The question here is which thickness of a film with (001) faces sets the surface energy of HfO2 (P2_1/c) to 1.635 J/m², within 0.010 J/m², and we answer it with r2SCAN calculations in VASP. The available settings are 5.2, 7.9, 10.5 and 13.1 Å, and no others.

Our first run uses 5.2 Å and returns 1.493 J/m². A first result below the target at the outermost setting leaves only one direction open. The search therefore turns to 10.5 Å and finds 1.755 J/m².

The target lies between the results at 5.2 Å and 10.5 Å, so we try 7.9 Å, which lies between them, and obtain 1.638 J/m². The value falls within the tolerance, and the search concludes here.

All runs discussed above appear below, listed in the order in which they ran.

| thickness (Å) | surface energy (J/m²) |
|---|---|
| 5.2 | 1.493 |
| 10.5 | 1.755 |
| 7.9 | 1.638 |